Here the task was to find, among 10 crystals of three elements, a crystal with a transverse speed of sound of 1.229 km/s (tolerance 0.100 km/s). We worked through them one by one with PBEsol calculations in the unnamed plane-wave code.

This was the mean atomic mass we already knew for each candidate:

| candidate | mean atomic mass (u) |
|---|---|
| Si9GeSn2 (Cm) | 46.90 |
| V2GeC (R3m) | 46.63 |
| HfTaC2 (P4/nmm) | 95.87 |
| CaMg3Se4 (Cm) | 53.61 |
| Ti2TaSi2 (P4/mbm) | 66.57 |
| RbBiTe2 (P6_3/mmc) | 137.41 |
| NbRu4Mo (C2/m) | 98.86 |
| TiNbGe2 (Amm2) | 71.51 |
| Sm2TeS2 (P-3m1) | 98.49 |
| CsSrI3 (cubic perovskite) | 120.25 |

For crystals of three elements, earlier results suggested that when the mean atomic mass was higher, the transverse speed of sound was mostly lower. That steered the choice. First up was V2GeC. Its transverse speed of sound was 4.159 km/s. Since the result was above the target, we moved to a higher mean atomic mass and took CsSrI3 (120.25 u), which gave 1.292 km/s. So this crystal was the one, and the search ended.